Search among sheets that contain selenium for a chosen electron affinity

Which of 12 sheets that contain selenium has an electron affinity of 5.170 eV, within 0.050 eV? The electron affinity is calculated for one candidate at a time with PBE in VASP 6.6.1. All calculations start from structures that had been relaxed with PBE+D3(BJ).

Earlier calculations give the band gap of each candidate. They are listed below.

| candidate | form | band gap (eV) |
|---|---|---|
| Sn3Se2S4 | single layer | 0.97 |
| TiSe2 | parallel, Se over Se | 0.29 |
| BiSbTe2Se | 3 layers | 0.38 |
| In2SeS | 2 layers | 1.26 |
| TiPtSnSe6 | single layer | 0.47 |
| As2Se3 | 2 layers | 0.73 |
| ZrSeS | 4 layers | 0.15 |
| ZrHfSe4 | 2 layers | 0.31 |
| Ga3Se2S | 2 layers | 1.63 |
| Bi2Se3 | 3 layers | 0.39 |
| GaInSe2 | 4 layers | 0.89 |
| PtSnSe4 | single layer | 1.42 |

Among sheets that contain selenium, those with a larger band gap mostly have a smaller electron affinity. The search uses this as a guide. First candidate: Ga3Se2S, with an electron affinity of 3.964 eV. Too low. Bi2Se3 is chosen next for its smaller band gap of 0.39 eV. The result is 5.109 eV. The last two points, joined by a straight line, reach the target near a band gap of 0.32 eV. ZrHfSe4 is the nearest candidate left (0.31 eV). It gives 5.148 eV. That is close enough to 5.170 eV. This crystal is the one looked for.